Screening of crystals of space group C2/m for a target minimum direct gap

The 9 candidates are crystals of space group C2/m, and the aim is a minimum direct gap of 3.268 eV within 0.100 eV. Calculations use PBE in VASP 6.6.1, one candidate per run.

Values of formation energy from earlier calculations are given for each candidate in the table below.

```
candidate   formation energy (eV/atom)
KTi2BiO6                       -2.4338
Sc4GeO8                        -3.0229
Li2Se3C                        -0.1783
KZr2BiO6                       -2.5377
LiAu7O4                        -0.1985
CsLuS2O8                       -2.1432
InAlN2                         -0.2458
Li2Al3AuO6                     -2.3452
HfTi3O8                        -3.1504
```

Among crystals of space group C2/m, a higher formation energy has mostly gone with a smaller minimum direct gap in earlier results. The choice is guided by this.

The search starts with LiAu7O4, for which a minimum direct gap of 0.376 eV is obtained. Below target, so the next candidate has a lower formation energy: Li2Al3AuO6 at -2.3452 eV/atom, giving 2.596 eV. Linear estimate: a formation energy of about -2.9950 eV/atom. Nearest remaining candidate: Sc4GeO8, at -3.0229 eV/atom. Result: 3.462 eV. To bring the result down, KZr2BiO6 is calculated next, with a higher formation energy of -2.5377 eV/atom. It gives 3.167 eV. The search ends without a match. From the results so far and the rule of the search, the wanted crystal should have a formation energy between -3.0229 eV/atom and -2.5377 eV/atom, but none of the untried candidates falls in that range. The closest result was that of KZr2BiO6, at 3.167 eV.